The objective was a band gap of 3.31 eV (tolerance 0.01 eV) for ZnF2 (rutile), adjusted through the strain along [001] under uniaxial stress. Runs were done in FLEUR MaX-R8.1 with PBEsol. Structural relaxation had been done separately, with PBE. Runs were possible only at -3, -1.5, 0, +1.5 and +3 %.

A first calculation at +1.5 % returned 3.35 eV.
The result exceeded the target, and a single run did not show which way to go. A second run at 0 % gave 3.39 eV.
A straight-line estimate through the last two results gave roughly +3.0 %. Rounded to the nearest available setting, +3 %, this yielded 3.31 eV.
The result met the target of 3.31 eV within the tolerance, so no further runs were made.